Search over strain along [0001] under uniaxial stress for Ni2Ge (P6_3/mmc). Target mean nearest-neighbour distance: 2.3795 Å ± 0.0008 Å. Method PET-OMAD-S, program UPET. The available settings are 0, +1, +2 and +3 %, and no others can be run.

Starting at +2 %: 2.3743 Å. As stretching a crystal usually moves its atoms apart, a value that is too low calls for a step toward +3 %. That run gives 2.3793 Å. This result is close enough to 2.3795 Å, and the search ends.